I sought the pressure at which the lattice parameter c of HfSe2 (P4_2/nmc) reaches 6.693 Å within 0.004 Å, using PBE calculations in ABINIT. Calculations can be carried out only at the following settings: 0, 0.5, 1, 1.5 and 2 GPa.

The initial calculation at 0 GPa resulted in 6.755 Å. It is known that pressure usually shortens the lattice parameters. As my value so far was too high, I moved to 0.5 GPa, where the calculation gave 6.736 Å. A straight line through the last two runs reaches the target at about 1.63 GPa. The nearest available setting is 1.5 GPa, which gave 6.701 Å. Since the change was in the right direction but too small, I pushed further, to 2 GPa, and found 6.683 Å. Neither 1.5 GPa nor 2 GPa brought the result within the tolerance, although these adjacent settings bracket the target of 6.693 Å. The best of the two is 1.5 GPa, at 6.701 Å. By linear interpolation, the target would be met at approximately 1.72 GPa.